Finding the share of W replaced by Nb that gives WTe2 (single layer) a chosen density of states near the Fermi level

The task is to find the share of W replaced by Nb at which WTe2 (single layer) has a density of states near the Fermi level of 0.330 states/eV per atom. A result within 0.020 states/eV per atom counts. We use r2SCAN in GPAW. Our choice is limited to 25, 50, 75 and 100 %. Any other setting is outside what we can compute.

We begin with a run at 75 %. It returns 0.649 states/eV per atom. That is too high. One run does not tell us which way to go. So we make a second run, at 50 %. It gives 0.509 states/eV per atom.

A linear estimate from the last two runs puts the target near 18 %. We take the closest setting we have, 25 %. The result is 0.323 states/eV per atom. This is within the tolerance, and the search ends. In total we made three runs.

For reference, the next table repeats each run from the text above, in the sequence in which the runs were carried out.

| share replaced (%) | DOS within 0.4 eV of the Fermi level (states/eV per atom) |
|---|---|
| 75 | 0.649 |
| 50 | 0.509 |
| 25 | 0.323 |